# Screening of crystals of three elements by elastic constant C33

A search was made among 13 crystals of three elements for an elastic constant C33 of 78.9 GPa, within 10.0 GPa, with each candidate calculated in turn using PET-MAD-S 1.6 in UPET 0.3.1. The following table records the volume per atom of the candidates, taken from calculations made earlier.

```
candidate         volume per atom (Å³)
Zr6CN5 (P-3m1)                   12.32
CdSnSb2 (I-42d)                  34.89
VGe2B (P3m1)                     15.15
Hg2TeS (P3m1)                    30.69
LaIn2Sn (P4/mmm)                 26.66
Li6MoO6 (R-3)                     9.68
NaInCl4 (R-3m)                   24.02
KAlF4 (I-4m2)                    15.27
NaAsTe2 (P4/mbm)                 29.42
ZnPbSe2 (R-3m)                   23.67
Na4AsF (R-3m)                    20.30
InCu2Ag (P3m1)                   15.42
ZrTi4N5 (I4/mmm)                 10.16
```

Earlier work on crystals of three elements had shown a general tendency for a larger volume per atom to accompany a lower elastic constant C33, and the search followed this tendency.

For ZrTi4N5, the first candidate, the calculated elastic constant C33 was 511.9 GPa. As the value exceeded the target, the next candidate was CdSnSb2, whose volume per atom was larger at 34.89 Å³. The result was 57.2 GPa. A straight line through the last two results put the target at a volume per atom of about 33.71 Å³. Of the candidates left, Hg2TeS came nearest, at 30.69 Å³, and it gave 78.2 GPa. The value agreed with the target of 78.9 GPa, so this crystal was taken as the one sought.